A band gap of 4.33 eV, within 0.01 eV, is targeted for NaBr (rock salt) by varying the biaxial strain in the (001) plane. All runs were made in CP2K with PBE+D3(BJ). The available settings are limited to -3.6, -2.4, -1.2 and 0 %.

Starting at 0 %, the result is 4.21 eV. -1.2 % was taken next, giving 4.26 eV. This follows because the first run, made at an extreme setting, was too low, so only settings on one side were left. A linear estimate from the last two runs puts the target at about -2.9 %. The closest setting available, -2.4 %, was used and gives 4.32 eV. The result is close enough to the target of 4.33 eV, and three runs were needed in total.